The task is to find, among 14 crystals that contain rhenium, a crystal with a maximum zone-centre phonon frequency without LO shift of 873 cm⁻¹, give or take 10 cm⁻¹. We compute the candidates one by one with PBEsol in VASP.

Each candidate's mean atomic mass is given here:

```
candidate          mean atomic mass (u)
PtRe (Pmma)                      190.65
AuReO4 (I4_1/a)                   74.53
ReP2 (P6_3/mmc)                   82.72
Re2Si (I4/mmm)                   133.50
Ni2ReSn (Heusler)                105.58
TaRe2 (I4/mmm)                   184.46
ReTeS (F-43m)                    115.29
TiRe (CsCl type)                 117.04
TiTaRe2 (P4mm)                   150.31
LuAlNiRe (F-43m)                 111.71
ReW (CsCl type)                  185.03
Re3Mo (Pmm2)                     163.65
HfRe2 (P6_3/mmc)                 183.64
Pt3Re (I4/mmm)                   192.86
```

Among crystals that contain rhenium, mean atomic mass and maximum zone-centre phonon frequency without LO shift mostly move in opposite directions: a higher mean atomic mass tends to mean a lower maximum zone-centre phonon frequency without LO shift. This guides our choice. The search begins with Re2Si. The result is 345 cm⁻¹. This is too low, so we pick a crystal with a lower mean atomic mass: AuReO4, at 74.53 u. It gives 878 cm⁻¹. That is the crystal we were after. The search ends.